**The strain along [0001] under uniaxial stress at which Mn3FeSi4 (R3) attains a prescribed density**

For Mn3FeSi4 (R3), the strain along [0001] under uniaxial stress is sought at which the density equals 6.11 g/cm³ within a tolerance of 0.01 g/cm³. The calculations use PBE in VASP 6.6.1. At settings other than -1, 0, +1 and +2 %, no runs could be done.

At 0 %, the first calculation yields 6.08 g/cm³. The current result is too low, and stretching a crystal usually lowers its density. This fixes the side on which the next setting is chosen. At −1 % the calculation gives 6.11 g/cm³. The deviation from the target is now within the tolerance, and the search is concluded.